Strain along [010] under uniaxial stress required for a given density of ZnSiO3 (Imm2)

The target is a density of 5.406 g/cm³ ± 0.005 g/cm³ for ZnSiO3 (Imm2). The strain along [010] under uniaxial stress is varied, and each setting is evaluated with PET-OMAD-S in UPET. Runs can be carried out at -3, -2, -1 and 0 % and at no other settings.

At 0 %, the first calculation yielded 5.369 g/cm³. As the result is too low and stretching a crystal usually lowers its density, the search was moved accordingly. With -2 %, 5.439 g/cm³ was obtained.

From a straight line through the last two points, the target is expected at approximately -1.1 %, so the nearest available setting, -1 %, was used next, giving 5.405 g/cm³. This is within the tolerance of the target, and the search was ended after three runs.